## Volume per atom of Al2AsP (P3m1) as a function of biaxial strain in the (0001) plane

We want to know the biaxial strain in the (0001) plane at which Al2AsP (P3m1) has a volume per atom of 21.491 Å³, to within 0.030 Å³. The runs below were done with GFN1-xTB in tblite 0.8.0. Keep in mind that runs exist for -0.75, 0, +0.75 and +1.5 % only.

We start at -0.75 %, which gives 21.254 Å³.

Given that the value is too low and that stretching a crystal usually gives it more volume, the appropriate next setting is 0 %. It yields 21.481 Å³.

With this result the target of 21.491 Å³ is met, and the search ends.